We want the biaxial strain in the (0001) plane that brings the mean nearest-neighbour distance of ZrHf4Se10 (P-3m1) to 2.6672 Å, with a tolerance of 0.0010 Å. To find it, we run calculations with r2SCAN+D3(BJ) in VASP 6.6.1 at several settings. The available settings are limited to -2.4, -1.6, -0.8 and 0 %.

The first run, at -0.8 %, gives 2.6612 Å.

The value so far is too low. Since stretching a crystal usually moves its atoms apart, the next setting should be 0 %. It gives 2.6676 Å.

We are within the tolerance now, and the search stops.